The problem is to find which of 12 crystals of two elements has a band gap of 1.4 eV, within 0.2 eV. The band gap is calculated with PBE+D4 in CP2K, for one candidate at a time. It should be mentioned that the crystal structures had been relaxed with PBEsol before these values were calculated. The table below gives the mean atomic mass of every candidate, which is known beforehand.

```
candidate    structure  mean atomic mass (u)
MgH2            rutile                   8.8
ZnS             P6_3mc                  48.7
KC            I4_1/acd                  25.6
SiO2            C222_1                  20.0
SiO2            rutile                  20.0
LaSi              Pnma                  83.5
InAg4            P-6m2                 109.3
Si3N4            Fd-3m                  20.0
InAs       zinc blende                  94.9
SrO          rock salt                  51.8
Ga2O3             Cmcm                  37.5
ZnSe               R3m                  72.2
```

Since earlier results for crystals of two elements show that a higher mean atomic mass mostly accompanies a smaller band gap, we let the mean atomic mass guide the choice. We begin with InAg4, for which the calculation gives 0.0 eV. Since the value is too low, the next candidate should have a lower mean atomic mass. We choose LaSi (83.5 u), which gives 0.0 eV. As the result is too low, we proceed to SrO, whose mean atomic mass of 51.8 u is lower. The calculation gives 3.3 eV. From a linear estimate based on the last two results, the target should lie at a mean atomic mass of about 70.1 u. The nearest candidate left is ZnSe (72.2 u), which gives 1.3 eV. This meets the requirement, and the search is complete after four runs.